The aim is to find the biaxial strain in the (001) plane at which the maximum zone-centre phonon frequency without LO shift of GaInSb2 (P-4m2) reaches 205 cm⁻¹, within 1 cm⁻¹. Calculations with LDA in GPAW 26.7.0 are used to answer this. Calculations are available only at -1, -0.5, 0, +0.5 and +1 %, so the question can be answered only for these settings.

A first calculation is made at 0 % and gives 208 cm⁻¹. This is above the target, and a single run does not show in which direction to move, so a second run is made at +1 %. It gives 200 cm⁻¹. A linear estimate based on the last two results gives about +0.38 %. At +0.5 %, the nearest available setting, the value is 205 cm⁻¹. With this value inside the tolerance, no further runs are needed.